Searching crystals of three elements for a target elastic constant C11

The aim is to find, among 11 crystals of three elements, a crystal with an elastic constant C11 of 85 GPa, accepted within 20 GPa. Each candidate is calculated separately with PET-OMat-S, using UPET.

The following table gives the volume per atom of the candidates, as obtained in earlier calculations.

| candidate | structure | volume per atom (Å³) |
|---|---|---|
| TiIn3O6 | R3 | 12.850 |
| Li2CrF6 | P4_2/mnm | 10.836 |
| Al3CoCu | I4mm | 13.331 |
| MgZnSn | half-Heusler | 22.483 |
| MgCdAg2 | Heusler | 18.960 |
| NdFeS3 | cubic perovskite | 18.786 |
| SrRuO3 | cubic perovskite | 12.510 |
| Ta2MoN3 | P-6 | 11.312 |
| Ti4NbN5 | I4/m | 9.918 |
| Ti2PN | R-3m | 12.448 |
| VCrP2 | P-3m1 | 12.758 |

For crystals of three elements, earlier results indicate that the elastic constant C11 is mostly lower where the volume per atom is larger. The search uses this to decide which candidate to try.

The first candidate is Al3CoCu, with a calculated elastic constant C11 of 174 GPa. Because the value is too high, the search turns to NdFeS3, which has a larger volume per atom (18.786 Å³). The calculation gives 125 GPa. The result is above the target. The search therefore moves to a crystal with a larger volume per atom, MgCdAg2 (18.960 Å³), which gives 76 GPa. That meets the target of 85 GPa within the tolerance, and the search stops after three runs.